In this example we search 9 crystals that contain arsenic for a density of 5.32 g/cm³, allowing 0.10 g/cm³, and we calculate the density of one candidate at a time with PET-OMat-S in UPET 0.3.1. The mean atomic mass of each candidate is known beforehand and is listed below.

| candidate | structure | mean atomic mass (u) |
|---|---|---|
| ScAlAs2 | P3m1 | 55.4 |
| Mn3Pd3AsP2 | P-6 | 69.0 |
| GaInSbAs | Pmm2 | 95.3 |
| MnCrAsP | P3m1 | 53.2 |
| Al3As2P | Imm2 | 43.6 |
| Ga2In2BiAs3 | P3m1 | 100.4 |
| Al3Ga2As3P2 | Cm | 50.7 |
| AlGa3In2SbAs5 | Cm | 80.2 |
| Al5As3P2 | Imm2 | 42.2 |

For crystals that contain arsenic, earlier results suggest that the mean atomic mass and the density tend to rise together: a higher mean atomic mass mostly comes with a higher density. This helps us choose among the candidates. Beginning with Al5As3P2, we find a density of 3.12 g/cm³. To raise the result, a candidate with a higher mean atomic mass is selected: AlGa3In2SbAs5 (80.2 u), giving 4.99 g/cm³. Since the value is too low, the search turns to a higher mean atomic mass, choosing GaInSbAs (95.3 u). It gives 5.30 g/cm³. This crystal thus meets the target of 5.32 g/cm³ within the tolerance, and the search is complete after three runs.